Problem: which of 14 crystals of space group P-1 has a volume per atom of 10.25 Å³ within 0.40 Å³? The volume per atom is calculated one candidate at a time with PBE+U in VASP.

For every candidate the mean atomic mass is available in advance:

```
candidate     mean atomic mass (u)
Cs4FeO3                       79.4
NaFe2Ge3O9                    33.1
Rb2VTlF6                      54.0
Na2VMn2O7                     26.6
Ni5Ag2Ge4O14                  40.9
Li2FeNiF6                     24.2
BaV3FeO10                     33.7
VFeCo2O6                      32.1
Rb2Fe3Ge5O14                  38.6
KMnPO4                        27.0
Rb4NiSi2O7                    40.6
Li6MnB4O10                    14.3
BaCr2P4O14                    28.1
K2Fe2As2O9                    32.2
```

In earlier results for crystals of space group P-1, the volume per atom mostly rises with the mean atomic mass: a higher mean atomic mass goes with a larger volume per atom. The candidates are chosen accordingly.

1. Starting with Rb2VTlF6, the calculated volume per atom is 19.62 Å³.
2. Too high. Next: Li2FeNiF6, with a lower mean atomic mass (24.2 u). Result: 11.10 Å³.
3. Since the value lies above the target, Li6MnB4O10 is chosen for its lower mean atomic mass of 14.3 u. It yields 9.88 Å³.

This crystal is the one sought, and the search ends after three runs.